Among 13 crystals that contain palladium, I wanted one with a mean nearest-neighbour distance of 2.64 Å, to within 0.03 Å. The mean nearest-neighbour distance was calculated with r2SCAN in the unnamed plane-wave code for one candidate at a time.

For each candidate the mean atomic mass is already known and given here.

```
candidate            mean atomic mass (u)
Li2Pd2PtSN8 (C2/m)                  40.42
ZrPdP2 (P4/nmm)                     64.90
MnInPd2 (Heusler)                   95.65
Pd3Mo (I4/mmm)                     103.80
Co3Pd2PtO6 (C2/m)                   56.73
Ag3Pd (I4/mmm)                     107.51
FeNiPd2 (P4/mmm)                    81.84
FePd (CsCl type)                    81.13
ZrPd6Si3Ge3 (P-6m2)                 79.38
TiPd7 (Fm-3m)                       99.10
Co3Pd2Si10 (C2/m)                   44.70
In4NiPd (P4/mmm)                   104.07
TiPdRu2Si2 (P-6m2)                  68.77
```

For crystals that contain palladium, earlier results point to a pattern: a higher mean atomic mass usually comes with a larger mean nearest-neighbour distance. That is what I went by here. I began with TiPd7 and got 2.76 Å. Since the result is above the target, I picked MnInPd2, with a lower mean atomic mass of 95.65 u. Its result is 2.76 Å. Too high. I moved to FeNiPd2, whose mean atomic mass is lower at 81.84 u, and got 2.64 Å. This crystal fits the target within the tolerance, and I stopped the search after three runs.